### Finding the shear strain between [001] and [010] that gives TiRuSi (Pnma) the wanted mean nearest-neighbour distance

I want to find the shear strain between [001] and [010] at which TiRuSi (Pnma) has a mean nearest-neighbour distance of 2.491 Å, to within 0.001 Å. The runs use PET-OMat-S in UPET 0.3.1. For reference, the settings that can be run are 0, +1.5, +3 and +4.5 %. Values in between cannot be computed directly.

The first run, at 0 %, gives 2.497 Å. The starting point was the extreme setting, and the value it produced was too high. Because no setting lies further out, the remaining candidates are all on one side. Running +1.5 % gives 2.490 Å. This meets the target of 2.491 Å within the tolerance, which ends the search. Interpolated between the runs, 2.491 Å exactly corresponds to roughly +1.29 %.